Our target is an electron affinity of 3.98 eV, with a tolerance of 0.10 eV, somewhere among 12 films with (0001) faces. We calculate the candidates one by one with LDA in CP2K. All structures were first relaxed with PBE and then used as they were.

For each candidate, the band gap is already available from earlier calculations. The values are as follows.

```
candidate         crystal structure                    film  band gap (eV)
Y2O3(0001)                     R-3c                  12.7 Å            2.5
TiZnO3(0001)                    R-3                  18.8 Å            3.0
Si15As2N18(0001)                  –  7 Å, As at the surface            1.2
Ge3N4(0001)                  P6_3/m                   6.2 Å            1.0
Si3N4(0001)                  P6_3/m                   4.4 Å            1.3
In2O3(0001)                    R-3c                   4.9 Å            1.1
Cu3AgO2(0001)                  R-3m                  12.5 Å            0.8
Al2O3(0001)                    R-3c                   6.6 Å            4.9
Ti3Se4(0001)                 P6_3/m                   5.3 Å            0.2
Si15Sb2N18(0001)                  –  7 Å, Sb at the surface            1.5
ScInO3(0001)                    R-3                  14.5 Å            2.7
Si15P2N18(0001)                   –   7 Å, P at the surface            1.4
```

The search is guided by a trend seen in earlier results for films with (0001) faces. Those with a larger band gap mostly have a smaller electron affinity. The first candidate is Al2O3(0001), and its electron affinity comes out as 2.34 eV. The target lies above this result, so the search continues with ScInO3(0001), which has a smaller band gap of 2.7 eV. It yields 3.85 eV. From a straight line through the last two points, the target should lie near a band gap of 2.5 eV. Among the remaining candidates, Y2O3(0001) (2.5 eV) is closest, and it yields 1.32 eV. The result for Y2O3(0001) does not follow the rule of thumb and moves away from the target. We keep in mind that the band gap is not the only factor and go on. Since the value is too low, we pick Ti3Se4(0001), whose band gap is smaller at 0.2 eV. The calculation gives 4.54 eV. The linear estimate from the last two results is a band gap of about 0.6 eV. We take Cu3AgO2(0001), the nearest candidate left with 0.8 eV, and obtain 5.07 eV. Against the rule of thumb, Cu3AgO2(0001) takes us further from the target. Clearly other factors matter besides the band gap, so the search continues. Since the value is too high, we pick Si15Sb2N18(0001), whose band gap is larger at 1.5 eV. The calculation gives 4.03 eV. This crystal therefore meets the target of 3.98 eV, and the search is complete after six runs.